We now use Quantum ESPRESSO 7.5 and PBEsol to find out at what share of Mg replaced by Zn the volume per atom of MgGeO3 (C2/c) comes to 10.97 Å³, allowing a tolerance of 0.01 Å³. You cannot pick any setting you like, though. A run can be carried out at 0, 25, 50, 75 and 100 % only.

A first run at 0 % returns 10.93 Å³. Because the first run was already at an extreme setting and came out too low, only settings in the other direction remain. We therefore move to 50 %, which gives 11.08 Å³. A linear estimate from the last two runs points to about 13 %. The nearest setting we can use is 25 %, and it gives 10.97 Å³. That is close enough to the target of 10.97 Å³, and we can stop.